This part of the data set looks for a crystal among 10 crystals that contain tellurium whose density is 4.0 g/cm³, to within 0.1 g/cm³. Candidates are calculated one after the other with HSE06 in VASP 6.6.1. The following table lists the candidates together with their mean atomic masses, which were available beforehand.

```json
[
  {"candidate": "Zn6Te5S", "structure": "P31m", "mean atomic mass (u)": 88.5},
  {"candidate": "KLiCdTe2", "structure": "I-4m2", "mean atomic mass (u)": 82.7},
  {"candidate": "HgPb4Te5", "structure": "C2/m", "mean atomic mass (u)": 166.7},
  {"candidate": "Li2Ga2TeO3", "structure": "C2", "mean atomic mass (u)": 41.1},
  {"candidate": "In3AuP2Te2", "structure": "P-4m2", "mean atomic mass (u)": 107.3},
  {"candidate": "Ba5TeSe4", "structure": "I4/m", "mean atomic mass (u)": 113.0},
  {"candidate": "AlCd2AuTe4", "structure": "I-42m", "mean atomic mass (u)": 119.9},
  {"candidate": "ZnPb3Te4", "structure": "P-43m", "mean atomic mass (u)": 149.7},
  {"candidate": "Cd2TeS", "structure": "I-42d", "mean atomic mass (u)": 96.1},
  {"candidate": "MgHgTe2", "structure": "P-4m2", "mean atomic mass (u)": 120.0}
]
```

In earlier results for crystals that contain tellurium, a higher density mostly appears together with a higher mean atomic mass, and the search used this relation to decide which candidates to calculate.

The search starts with In3AuP2Te2, whose density comes out at 6.1 g/cm³.

The result is too high. A crystal with a lower mean atomic mass is chosen next, namely Li2Ga2TeO3, with 41.1 u, and the calculation gives 4.0 g/cm³.

With this the search ended, since this crystal meets the target of 4.0 g/cm³, after two runs in total.